At which strain along [010] under uniaxial stress does the mean nearest-neighbour distance of ZrW3Si4 (Pmm2) come to 2.5477 Å, within 0.0005 Å? This is answered with calculations using PBEsol in VASP. The choice is limited to -0.5, 0, +0.5 and +1 %, because runs were possible only at these settings.

At 0 %, the first calculation gives 2.5444 Å. Up to this point the value was too low. It is known that stretching a crystal usually moves its atoms apart, so the search moved to +1 % and obtained 2.5510 Å. A straight line through the last two runs reaches the target at about +0.50 %. The nearest available setting is +0.5 %, which gives 2.5474 Å. The result lies close enough to 2.5477 Å to count as a match, and the search stopped here.